Our goal is an ionisation energy of 5.175 eV, within 0.040 eV, and the candidates are 9 films with (11-20) faces. Each is calculated separately with PBE using GPAW. Before these calculations, the crystal structures had been relaxed with a different method, namely r2SCAN. From earlier calculations, we know the band gap of each candidate. The values are collected in the table below.

| candidate | crystal structure | film | band gap (eV) |
|---|---|---|---|
| Al2GaAs3(11-20) | P3m1 | 6.0 Å | 0.38 |
| InP(11-20) | wurtzite | 4.2 Å | 2.06 |
| Cd2PI(11-20) | P3m1 | 4.3 Å | 2.29 |
| Na2PdC2(11-20) | P-3m1 | 8.9 Å | 0.70 |
| GeSnSeS(11-20) | R3m | 6.0 Å | 0.92 |
| Si3Ge(11-20) | R3m | 15.5 Å, H-capped | 0.83 |
| AlInSbP(11-20) | R3m | 6.4 Å | 0.46 |
| PbSbAsO6(11-20) | P312 | 10.4 Å | 2.57 |
| Al3AsPN(11-20) | P3m1 | 7.3 Å | 1.31 |

Among films with (11-20) faces, a larger band gap has mostly gone together with a higher ionisation energy in earlier results, and the search uses this to decide which candidate to try.

For the first candidate, Cd2PI(11-20), the ionisation energy is found to be 5.543 eV. Because the last value is too high, the next candidate should have a smaller band gap. Al3AsPN(11-20), at 1.31 eV, is chosen and yields 5.152 eV. With that, the search is over, since this crystal matches the target within the tolerance after two runs.